At what pressure does ZrAl3 (I4/mmm) have a lattice parameter c of 17.093 Å, within 0.020 Å? Calculations with PET-OMat-S in UPET answer this. Runs exist for 0, 2, 4, 6 and 8 GPa only.

The first run, at 0 GPa, gives 17.313 Å. At this point the value is too high. From physics, pressure usually shortens the lattice parameters, so 4 GPa comes next, with a result of 17.101 Å. Here the result is close enough to 17.093 Å to fall within the tolerance, which ends the search.